Finding the pressure that gives TiAl2Ag (P4/mmm) the lattice parameter c we want

Our task is to find the pressure at which TiAl2Ag (P4/mmm) has a lattice parameter c of 3.8369 Å, within 0.0040 Å. We shall do this by running PBE calculations in SIESTA. Runs are possible at 0, 1.5, 3, 4.5 and 6 GPa, and at no other settings in between or beyond these.

At 1.5 GPa, the first run comes out at 3.8195 Å. With the value currently too low, we can use the fact that pressure usually shortens the lattice parameters. This points us to 0 GPa, which gives 3.8373 Å.

The result is close enough to the target value of 3.8369 Å, so no further runs are needed. Interpolating between the runs we have made, exactly 3.8369 Å corresponds to about 0.03 GPa.